Which of 8 single layers that contain sulfur has an electron affinity of 5.201 eV, within 0.050 eV? We calculate the electron affinity for one candidate at a time. Each run uses vdW-DF-cx in SIESTA 5.4.2. The atomic positions and cells had already been relaxed with PBE+D3(BJ).

For each candidate, the band gap is already known from previous calculations. The table collects them.

```
candidate  band gap (eV)
HfS2                1.15
WS2                 1.97
Sn5Se3S7            0.96
WMoS4               1.84
ZrHfS4              1.03
ZrHf3S8             1.08
InS                 1.96
SnS2                1.51
```

Among single layers that contain sulfur, a larger band gap mostly goes with a smaller electron affinity. This is known from earlier results. It guides the choice of candidates.

1. We begin with WS2, which gives 3.833 eV.
2. The result is below the target. The next candidate should have a smaller band gap. We take Sn5Se3S7, whose band gap is 0.96 eV. It gives 5.259 eV.
3. Draw a straight line through the last two points. It meets the target at a band gap of about 1.00 eV. We take ZrHfS4, with 1.03 eV, which gives 5.284 eV.
4. Against the rule of thumb, ZrHfS4 moved the result away from the target. So the band gap does not explain everything. The search continues. We are above the target. Next is ZrHf3S8, with a larger band gap of 1.08 eV. Its result is 5.224 eV.

This crystal meets the tolerance. The search ends after four runs.